Our task is to find, among 10 crystals that contain iron, a crystal with a net spin moment per atom of 0.703 μB, within 0.050 μB. Each candidate gets its own PBEsol calculation in VASP.

We know the density of states near the Fermi level of every candidate from earlier calculations. The table shows them.

```
candidate  structure  DOS within 0.2 eV of the Fermi level (states/eV per atom)
KFeO2          Fd-3m                                                      0.546
MnFePb4         I422                                                      0.746
Sr2HfFeO6      Fm-3m                                                      0.372
V3Fe3Co2       P-4m2                                                      0.872
FeBiS3           R3m                                                      0.725
Fe3PdPt         P4mm                                                      0.744
Fe4CoPd5      P4/mmm                                                      0.779
Ba2TiFeO6     P4/mmm                                                      0.174
FeCo3Si2        C2/m                                                      0.918
FePb          P6/mmm                                                      0.777
```

We lean on a trend from earlier results. In crystals that contain iron, the ones with a higher density of states near the Fermi level mostly show a larger net spin moment per atom, and that tells us where to look.

Our first calculation, for Fe4CoPd5, gives a net spin moment per atom of 1.513 μB. That lands too high. We choose KFeO2, which has a lower density of states near the Fermi level of 0.546 states/eV per atom, and get 0.698 μB. With 0.698 μB, KFeO2 meets the target of 0.703 μB, and we stop.